To locate the biaxial strain in the (001) plane that brings the volume per atom of Co3Ni3Sn4S4 (Cm) to 15.489 Å³ (tolerance 0.030 Å³), we carried out a series of PBEsol calculations with the unnamed code. Calculations are available only at the following settings: -1.6, -0.8, 0, +0.8 and +1.6 %.

The first run, at 0 %, gives 15.309 Å³. Because stretching a crystal usually gives it more volume, a value that is too low indicates on which side the target lies. The next run was therefore made at +0.8 % and yielded 15.439 Å³. The value approached the target but did not reach it. A run further along, at +1.6 %, gives 15.570 Å³. Neither +0.8 % nor +1.6 %, although adjacent and bracketing the target of 15.489 Å³, yields a result within the tolerance. The closest is obtained with +0.8 %, at 15.439 Å³. A linear estimate between the two results gives about +1.11 % for the point at which the target would be met.

The complete set of runs is given in the following table, ordered as they were performed.

| strain (%) | volume per atom (Å³) |
|---|---|
| 0 | 15.309 |
| 0.8 | 15.439 |
| 1.6 | 15.570 |